Runs with PBE in CP2K are used to find the pressure at which Ca (fcc) reaches a lattice parameter a of 5.18 Å. A deviation of up to 0.04 Å is accepted. Calculations are available only at 0, 2, 4 and 8 GPa.

At 2 GPa, the first run gives 5.44 Å. A result that is too high calls for a change of setting. The change is chosen because pressure usually shortens the lattice parameters. 8 GPa is taken next. It yields 5.08 Å.

Between 2 GPa and 8 GPa the value passes the target. The next run is placed at 4 GPa. It gives 5.30 Å. Settings 4 GPa and 8 GPa are neighbours. One result lies above 5.18 Å, the other below it. Both are outside the tolerance. The closer result belongs to 8 GPa and is 5.08 Å. A linear estimate places the target at about 6.2 GPa.